## How to pick, from crystals of space group P-42m, a crystal with a chosen minimum optical phonon frequency

Using PET-OMAD-S in UPET, we calculate the minimum optical phonon frequency of one candidate at a time, looking among 15 crystals of space group P-42m for one that gives 42.83 cm⁻¹ within 4.00 cm⁻¹.

The table below lists the bulk modulus of each candidate, taken from earlier calculations.

```
candidate,bulk modulus (GPa)
Si14GeSn,82.1
Cu2HgI4,21.7
Li2HgI4,11.2
Al2GaInN4,173.5
AlGaIn2Sb4,43.9
B4AsPN2,210.9
Al6GaBAs8,72.2
Si14GePb,80.2
Al4SbAsN2,101.0
Al4Bi2SbAs,48.4
AlGa2InAs4,60.6
CaAl2Te4,24.7
Al2GaInP4,77.1
Al4SbAs2P,65.9
Ag2HgI4,12.9
```

When we look at earlier results for crystals of space group P-42m, a higher bulk modulus tends to go with a higher minimum optical phonon frequency. That gives us a sensible way to choose.

1. The first candidate is AlGa2InAs4, and its minimum optical phonon frequency comes out as 50.13 cm⁻¹.
2. We are above the target, so we go to AlGaIn2Sb4, whose bulk modulus of 43.9 GPa is lower. This gives 41.67 cm⁻¹.

This lies within the tolerance, so the search ends with this crystal.